HfNb3Si4 (Pmmm): the pressure needed for a target lattice parameter a

At which pressure does the lattice parameter a of HfNb3Si4 (Pmmm) reach 3.5235 Å, within 0.0030 Å? PBEsol calculations in VASP 6.6.1 answer this. The accessible settings are limited to 0, 4, 8, 12 and 16 GPa.

The first run, at 0 GPa, gives 3.5910 Å. The current value is too high, and pressure usually shortens the lattice parameters. This points to 8 GPa as the next setting. It gives 3.5519 Å. Drawing a straight line through the last two points puts the target near 13.8 GPa. At 12 GPa, the nearest available setting, the value is 3.5358 Å. By a linear estimate the target lies at about 15.1 GPa. The run at 16 GPa, the nearest setting, gives 3.5219 Å. This matches the target within the tolerance. The search ends here, after four runs.